I looked for the biaxial strain in the (0001) plane at which the mean nearest-neighbour distance of CdPbTe2 (R-3m) reaches 3.0784 Å, within 0.0020 Å, by calculating it with PBEsol in VASP 6.6.1. Only -1.5, -0.75, 0, +0.75 and +1.5 % can be used as settings.

At -1.5 %, the first calculation yields 3.0518 Å. At this point the result was too low. It is known that stretching a crystal usually moves its atoms apart, so the next run used -0.75 % and gave 3.0592 Å. A linear estimate from the last two points gives about +1.20 %, so I chose the nearest available setting, +1.5 %. This yields 3.0827 Å. Drawing a straight line through the two most recent results puts the target at roughly +1.09 %. The nearest setting I can use is +0.75 %. It gives 3.0747 Å. Since the target of 3.0784 Å lies between the results of the adjacent settings +0.75 % and +1.5 %, and neither is within the tolerance, the search stops here without a match. I take +0.75 % as the closest setting (3.0747 Å). A linear estimate puts the target at about +1.10 %.

For reference, all of these runs are collected in the following table in the order I made them.

<table>
<tr><th>strain (%)</th><th>mean nearest-neighbour distance (Å)</th></tr>
<tr><td>-1.5</td><td>3.0518</td></tr>
<tr><td>-0.75</td><td>3.0592</td></tr>
<tr><td>1.5</td><td>3.0827</td></tr>
<tr><td>0.75</td><td>3.0747</td></tr>
</table>